For Fe3Co4Ni2Si3 (P-3m1) we seek the biaxial strain in the (0001) plane that brings its volume per atom to 11.323 Å³, allowing a tolerance of 0.030 Å³. The calculations are run with MACE-MPA-0 in MACE 0.3.16. It should be borne in mind that the computations are limited to -2, -1, 0, +1 and +2 %.

The opening run is made at 0 %, and it returns 11.165 Å³. As the current value is too low and stretching a crystal usually gives it more volume, the search moves to +1 %. This gives 11.322 Å³. This lies within the tolerance, so we are finished after two runs.